Which of 13 crystals of space group C2/m has a volume per atom of 18.9 Å³, within 0.4 Å³? The candidates were calculated one at a time with WC in SIESTA to answer this. For every candidate, the table below gives the mean atomic mass, which was known beforehand.

| candidate | mean atomic mass (u) |
|---|---|
| Mg2SiGeO6 | 24.5 |
| HfTi2N3 | 52.7 |
| Ni2PdSb4 | 101.5 |
| ZrHf4TiN6 | 78.1 |
| In2AgAu3 | 154.7 |
| MgCuS2 | 38.0 |
| Ta5Ag3 | 153.5 |
| LiCuO2 | 25.6 |
| Si3SnO8 | 27.6 |
| ZrHfN2 | 74.4 |
| Sc2AlN3 | 26.5 |
| ZrTi3N4 | 36.4 |
| NaSc2AgO4 | 35.6 |

Since earlier results for crystals of space group C2/m mostly pair a higher mean atomic mass with a larger volume per atom, candidates were chosen with this in mind.

The first calculation, for ZrTi3N4, gives a volume per atom of 10.1 Å³.

Being too low, the result leads to Ta5Ag3, a candidate with a higher mean atomic mass of 153.5 u. Its calculation gives 17.4 Å³.

The value is too low, which points to a crystal with a higher mean atomic mass, and In2AgAu3, whose mean atomic mass is 154.7 u, yields 18.9 Å³.

This crystal meets the target within the tolerance and ends the search.